## Selection of crystals of three elements by maximum zone-centre phonon frequency without LO shift

This memo describes a search among 11 crystals of three elements for one with a maximum zone-centre phonon frequency without LO shift of 198 cm⁻¹, within 30 cm⁻¹. Candidates are calculated one by one with PBEsol in the unnamed plane-wave code. Earlier calculations provide the mean nearest-neighbour distance for each candidate. These values are given in the following table.

\begin{tabular}{lrr}
\hline
candidate & structure & mean nearest-neighbour distance (Å) \\
\hline
ZnFeCo2 & Heusler & 2.4286 \\
VGa3O7 & R3m & 1.7976 \\
ScVO4 & I4\_1/a & 1.8033 \\
TaZn2N3 & Cmc2\_1 & 1.9546 \\
TaNbC & P3m1 & 2.1776 \\
PbSO3 & P2\_1/m & 1.7506 \\
YCuTe2 & I-42d & 2.6716 \\
TiPdSi2 & Pmc2\_1 & 2.4390 \\
LiAuGe & P6\_3/mmc & 2.6634 \\
GaInO3 & R32 & 2.0291 \\
TaNb2W5 & I4/mmm & 2.7649 \\
\hline
\end{tabular}

Within crystals of three elements, earlier results show a lower maximum zone-centre phonon frequency without LO shift for most of those with a larger mean nearest-neighbour distance. This serves as a guide in choosing among the candidates. Starting with PbSO3, the calculation yields a maximum zone-centre phonon frequency without LO shift of 914 cm⁻¹. Since the result exceeds the target, the next candidate should have a larger mean nearest-neighbour distance. This is YCuTe2 (2.6716 Å), which gives 181 cm⁻¹. This crystal meets the target of 198 cm⁻¹ within the tolerance and is the one sought.